**Adjustment of strain along [1-100] under uniaxial stress for a prescribed mean nearest-neighbour distance of EuIn2As2 (P6_3/mmc)**

The strain along [1-100] under uniaxial stress at which the mean nearest-neighbour distance of EuIn2As2 (P6_3/mmc) comes to 2.7701 Å, within 0.0007 Å, is sought. Calculations were performed with PBEsol in the unnamed code. No settings other than -1, 0, +1 and +2 % were considered in the calculations.

A first run is made at 0 %. It gives 2.7681 Å. The next run used +1 %, which gave 2.7699 Å. This setting was chosen on the side indicated by physics, since stretching a crystal usually moves its atoms apart and the preceding value was too low. The target is met: +1 % gives 2.7699 Å, after two runs in total.